Which of 10 crystals of space group Cm reaches a formation energy of -1.7404 eV/atom within 0.0700 eV/atom? I address this with PBEsol calculations in VASP, one candidate after another.

For each candidate, earlier calculations provide the volume per atom, which I list below.

<table>
<tr><th>candidate</th><th>volume per atom (Å³)</th></tr>
<tr><td>Zn3HgTeSe3</td><td>25.29</td></tr>
<tr><td>ZrHf2Pb3O9</td><td>14.24</td></tr>
<tr><td>Zn4Se3S</td><td>21.61</td></tr>
<tr><td>ZnCdHg2Te4</td><td>32.77</td></tr>
<tr><td>Mg5CdSe4S2</td><td>25.23</td></tr>
<tr><td>YSc5InN7</td><td>11.85</td></tr>
<tr><td>MgCd2HgSe4</td><td>27.88</td></tr>
<tr><td>Au5PS4Cl2</td><td>22.09</td></tr>
<tr><td>ZnCd6Te6S</td><td>31.74</td></tr>
<tr><td>AlGa2In3Sb6</td><td>31.69</td></tr>
</table>

Earlier results for crystals of space group Cm show that those with a larger volume per atom mostly have a higher formation energy. I use this trend to guide the choice of the next candidate. I start with MgCd2HgSe4, whose formation energy comes out as -0.6268 eV/atom. The result exceeds the target. I therefore choose Zn4Se3S, whose volume per atom is smaller at 21.61 Å³, and obtain -0.6911 eV/atom. With the result above the target, I move to YSc5InN7, whose volume per atom of 11.85 Å³ is smaller. The calculation gives -1.7033 eV/atom. The value agrees with -1.7404 eV/atom within the tolerance, so this crystal is the answer to the search.